Using VASP with vdW-DF-cx, we locate the number of layers at which In2SeS (P-3m1) reaches a band gap of 1.208 eV to within 0.040 eV. A preceding relaxation with PBE+D3(BJ) provides the crystal structures used here. The available settings are limited to 1, 2, 3 and 4 layers.

We start at 1 layer and obtain 1.669 eV. Because the first run already sits at the end of the available range and its result is too high, the search continues on the one remaining side with 3 layers, which yields 0.921 eV. Since the results at 1 layer and 3 layers bracket the target, we calculate at 2 layers in between and obtain 1.185 eV. This satisfies the tolerance, and the search concludes.